## HfS2 (single layer): adjusting the share of S replaced by Se to match a given ionisation energy

Let us find the share of S replaced by Se at which HfS2 (single layer) reaches an ionisation energy of 6.30 eV, to within 0.04 eV. We try settings one at a time, calculating each with CP2K 2026.2 at the PBEsol level. Keep in mind that results can be obtained for 0, 12.5, 62.5, 75 and 100 % only, so those are the settings we can check.

As a starting point we take 0 %, which gives 6.41 eV.

We began at one end of the range and got a value above the target. The search can only continue in one direction now. Trying 62.5 % gives 5.67 eV.

Drawing a straight line through the last two points, we expect the target near 9 %. We run the closest setting, 12.5 %, and get 6.22 eV.

No setting meets the target. The neighbouring settings 0 % and 12.5 % give results on either side of 6.30 eV, yet both miss the tolerance. Of the two, 12.5 % comes closest with 6.22 eV. Drawing a straight line between them, we would expect the target at about 7 %.

For reference, here are all the runs from this exercise, in the order they were carried out.

| share replaced (%) | ionisation energy (eV) |
|---|---|
| 0 | 6.41 |
| 62.5 | 5.67 |
| 12.5 | 6.22 |